We search 10 crystals of space group I-4m2 for one with a band gap of 3.62 eV, within 0.20 eV. Each candidate is calculated separately with revTPSS in VASP 6.6.1. All crystal structures had been relaxed with PBE before these calculations.

The table lists the known mean atomic mass of every candidate.

| candidate | mean atomic mass (u) |
|---|---|
| WGeO4 | 53.41 |
| Ga5As3P2 | 63.53 |
| KGaF4 | 30.80 |
| CdHg4S5 | 107.51 |
| GaIn2As2P | 80.03 |
| TaAlSi2O8 | 32.67 |
| YSc2GaN4 | 38.07 |
| Hf4C2N | 107.43 |
| Al3As2N | 40.80 |
| LaTaSi2O8 | 42.00 |

For crystals of space group I-4m2, those with a higher mean atomic mass mostly have a smaller band gap. We use this to choose the next candidate.

The first candidate is CdHg4S5. Its band gap comes out as 0.00 eV. That falls short. A lower mean atomic mass should help, so we take WGeO4 with 53.41 u. It yields 0.00 eV. Since the result is too low, the next candidate has a lower mean atomic mass: KGaF4, at 30.80 u, giving 5.56 eV. The linear estimate is a mean atomic mass of about 38.69 u. The closest remaining candidate is YSc2GaN4, at 38.07 u, which gives 0.64 eV. A straight line through the last two results puts the target at a mean atomic mass of about 33.67 u. Of the remaining crystals, TaAlSi2O8 comes nearest (32.67 u). It gives 3.85 eV. No crystal was found. The wanted mean atomic mass should fall between 32.67 u and 38.07 u, going by the results and the rule behind the search. None of the remaining candidates falls there. TaAlSi2O8 came closest, with 3.85 eV. The target was 3.62 eV.